### Steering the transverse strain of MnCoSb4 (P2/m) with the strain along [100] under uniaxial stress

At what strain along [100] under uniaxial stress does the transverse strain of MnCoSb4 (P2/m) reach -0.395 %, within 0.090 %? Calculations with PBEsol in VASP answer the question. Runs were possible at a fixed set of values, namely -2, -1, +1 and +2 %.

At +2 %, the first calculation yields -0.820 %. So far the value is too low. Physics tells us that a crystal that is stretched in one direction usually shrinks across it. That points the search toward -1 %. The run there gives 0.485 %. By a linear estimate, the target lies near +1.0 %. The next run uses the closest setting, +1 %. It returns -0.430 %. This result is close enough to the target of -0.395 %. The search is over after three runs.